This section searches 10 crystals that contain zirconium for a volume per atom of 18.8 Å³, with a tolerance of 0.5 Å³. The volume per atom is calculated for each candidate in turn, with PBE in the unnamed code. Already available for all candidates is the mean atomic mass, listed here:

| candidate | structure | mean atomic mass (u) |
|---|---|---|
| ZrCo2Si2 | I4/mmm | 53.05 |
| Zr2CoNi2RuSi4 | C222 | 57.22 |
| ZrSi3Ge2C2 | Pm | 43.10 |
| Zr2NiPdSn2 | P-4m2 | 97.50 |
| Zr3Te2S | R32 | 93.49 |
| ZrNbVN3 | I4mm | 46.18 |
| Rb2ZrCl6 | Fm-3m | 52.76 |
| Zr2WMoSi4Ge4 | Pmm2 | 72.09 |
| Zr2TiO6 | P-3m1 | 36.26 |
| ZrTiTa2Si4 | Pmm2 | 76.67 |

For crystals that contain zirconium, earlier results suggest that the volume per atom is mostly larger where the mean atomic mass is higher. The choice of candidates follows this trend. The calculation for ZrNbVN3, the first candidate, gives 10.8 Å³. To bring the value up, a crystal with a higher mean atomic mass is chosen: Zr2WMoSi4Ge4, at 72.09 u. It gives 15.9 Å³. By a linear estimate from the last two results, the target lies near a mean atomic mass of 86.82 u. The closest remaining candidate is Zr3Te2S (93.49 u), which gives 22.2 Å³. A straight line through the last two results puts the target at a mean atomic mass of about 81.94 u. Among the crystals left, ZrTiTa2Si4 comes nearest, at 76.67 u, and gives 16.2 Å³. The search ended without a match. Judging by the results so far and the rule that guided the search, the wanted crystal should have a mean atomic mass between 76.67 u and 93.49 u, but none of the untried candidates falls in that range. The closest result was that of ZrTiTa2Si4, at 16.2 Å³.